The task is to find the biaxial strain in the (0001) plane at which the in-plane stress of TaMn2 (P6_3/mmc) reaches -3.905 GPa, within 0.700 GPa. We answer this with PBEsol calculations in the unnamed code. Runs can only be done at the following settings: -1.6, -0.8, +0.8 and +1.6 %.

We start at +1.6 % and get 7.031 GPa.

A value that is too high has to be corrected, and because more stretching needs more tensile stress, the correction means going to +0.8 %. That run gives 3.566 GPa.

A straight line through the last two runs reaches the target at about -0.92 %. The nearest setting available is -0.8 %, which gives -3.628 GPa.

This is within the tolerance of the target, so the search stops here.